**Search over strain along [0001] under uniaxial stress for a target density of Zn3Cd2Se2S3 (R3m)**

Calculations with MACE-MPA-0+D3(BJ) in MACE 0.3.16 are used to find the strain along [0001] under uniaxial stress at which the density of Zn3Cd2Se2S3 (R3m) comes to 4.827 g/cm³, within 0.006 g/cm³. Runs are possible at -3, -1.5, 0, +1.5 and +3 % and at no other settings.

A first run was made at 0 %, giving 4.858 g/cm³. Because stretching a crystal usually lowers its density, a value that is too high indicates on which side the next setting should lie. The run is therefore made with +1.5 %. It gives 4.827 g/cm³. This agrees with the target of 4.827 g/cm³ within the tolerance. The search is therefore completed, after two runs.